Which biaxial strain in the (001) plane gives Hf4CN2 (Cmme) an in-plane stress of 6.120 GPa? The tolerance is 0.700 GPa. Runs with PBEsol in VASP 6.6.1 settle this. Each run must use one of the settings -1.6, -0.8, +0.8 and +1.6 %.

At −0.8 % the result is −3.427 GPa. The result up to now is too low. The relevant fact is that more stretching needs more tensile stress. This points toward +0.8 %. At +0.8 % the value is 3.142 GPa. Drawing a straight line through the last two results gives about +1.53 %. The closest setting available is +1.6 %. It yields 6.066 GPa. This value counts as a match for the target of 6.120 GPa. The search ends here.

Every run is listed in the table that follows. The rows keep the order in which the runs were made.

```
strain (%)  in-plane stress (GPa)
−0.8                       −3.427
0.8                         3.142
1.6                         6.066
```